We search 12 crystals of space group Pm for a minimum direct gap of 0.9 eV within 0.1 eV, computing one candidate at a time with rev-vdW-DF2 in VASP. The following table shows, for each candidate, the formation energy that earlier calculations report.

| candidate | formation energy (eV/atom) |
|---|---|
| WSiSb2O8 | −1.9617 |
| WMo3Te4Se4 | −0.4089 |
| W4Te7S | −0.1454 |
| SiAs2TeO8 | −1.4779 |
| WSiBi2O8 | −1.9726 |
| GeBiSbTe4 | −0.1410 |
| WSiAs2O8 | −1.8222 |
| Ge5Sn3Se4S4 | −0.3909 |
| Ge3PbTe4 | −0.1431 |
| HfPtSe3S | −0.8668 |
| Zn3SnS4 | −0.6480 |
| Ge5Sn3Se5S3 | −0.3652 |

Past results for crystals of space group Pm guide the search. In these crystals a higher formation energy mostly means a smaller minimum direct gap. WSiAs2O8 comes first, with a minimum direct gap of 2.2 eV. The result lies above the target. You move to a higher formation energy and pick Ge5Sn3Se4S4 (−0.3909 eV/atom), which yields 0.9 eV. That matches the target of 0.9 eV, and the search ends after two runs.